Target: a density of 5.881 g/cm³ for PtSnS4 (P-3m1), within 0.006 g/cm³. Setting: biaxial strain in the (0001) plane. Method: r2SCAN+rVV10 in the unnamed plane-wave code. Calculations are available only at -1, 0, +1 and +2 %.

We start at 0 %. This gives 5.837 g/cm³. The current result is too low. It is known that stretching a crystal usually lowers its density. The search therefore moves to −1 %, which gives 5.880 g/cm³. It matches the target of 5.881 g/cm³ within the tolerance. No further runs are needed.